A target band gap among crystals that contain germanium

This search covers 13 crystals that contain germanium. The goal is a band gap of 1.080 eV, within 0.090 eV. Each candidate is calculated in turn with PBE in SIESTA. The input structures had been relaxed with PBEsol. The mean atomic mass is already known for each candidate. It is listed below.

```json
[
  {"candidate": "Si3GeC4", "structure": "Cm", "mean atomic mass (u)": 25.62},
  {"candidate": "InAuPdGe", "structure": "P3m1", "mean atomic mass (u)": 122.71},
  {"candidate": "Si5Ge3PbC3", "structure": "P3m1", "mean atomic mass (u)": 50.13},
  {"candidate": "ZrHf2GeO8", "structure": "R3m", "mean atomic mass (u)": 54.07},
  {"candidate": "SiGePbC", "structure": "P3m1", "mean atomic mass (u)": 79.98},
  {"candidate": "HfGeO4", "structure": "R-3m", "mean atomic mass (u)": 52.52},
  {"candidate": "HfTiSiGeO8", "structure": "Imm2", "mean atomic mass (u)": 37.92},
  {"candidate": "GeSn3", "structure": "C2/m", "mean atomic mass (u)": 107.19},
  {"candidate": "Hf3Ge3N4O6", "structure": "Amm2", "mean atomic mass (u)": 56.59},
  {"candidate": "CoPdSiGe", "structure": "P2_1", "mean atomic mass (u)": 66.52},
  {"candidate": "ZrTiGe2O6", "structure": "P4/mmm", "mean atomic mass (u)": 38.03},
  {"candidate": "SiGe2Sn", "structure": "Pmm2", "mean atomic mass (u)": 73.01},
  {"candidate": "OsGe", "structure": "P2_13", "mean atomic mass (u)": 131.43}
]
```

The choice of candidate relies on earlier results for crystals that contain germanium. In those results, the band gap is mostly smaller where the mean atomic mass is higher. For GeSn3, the first candidate, the band gap is 0.000 eV. The value is too low. The next crystal, SiGe2Sn, has a lower mean atomic mass of 73.01 u. The result is 0.000 eV. The result is below the target. The next candidate should have a lower mean atomic mass. That is HfTiSiGeO8, at 37.92 u, which gives 1.360 eV. The linear estimate for the mean atomic mass is about 45.14 u. Of the remaining crystals, Si5Ge3PbC3 is closest, at 50.13 u. The value is 0.000 eV. The last two results, joined by a straight line, suggest a mean atomic mass of about 40.43 u. ZrTiGe2O6 is nearest among those left, at 38.03 u. It gives 1.043 eV. The search is complete after five runs. This crystal meets the target.